Goal: an electron affinity of 1.722 eV (tolerance 0.006 eV) for LiH (rock salt), by adjusting the thickness of a film with (001) faces. Method: PBE in VASP. Calculations can be carried out at 4, 10.1, 16.1 and 22.1 Å and at no other setting.

At 10.1 Å, the first result was 1.747 eV. With the value too high and only one run done, I chose 22.1 Å as a probe. It gave 1.701 eV.

The target lies between the results at 10.1 Å and 22.1 Å, so I ran 16.1 Å next. It gave 1.725 eV. The result lies within the tolerance of the target, so no further runs are needed.